I ask at which biaxial strain in the (0001) plane the mean nearest-neighbour distance of WMoSe2S2 (P-6m2) reaches 2.4699 Å, within 0.0006 Å, and answer this with PBE+D3(BJ) calculations in the unnamed plane-wave code. The settings available to me were -1, -0.5, 0, +0.5 and +1 %, and I have no results in between.

I start at +1 % and obtain 2.4733 Å. At this point my result was too high. It is known that stretching a crystal usually moves its atoms apart, so the next setting I chose was +0.5 %, and it yielded 2.4700 Å. This is close enough to 2.4699 Å to meet the tolerance, and I stopped there.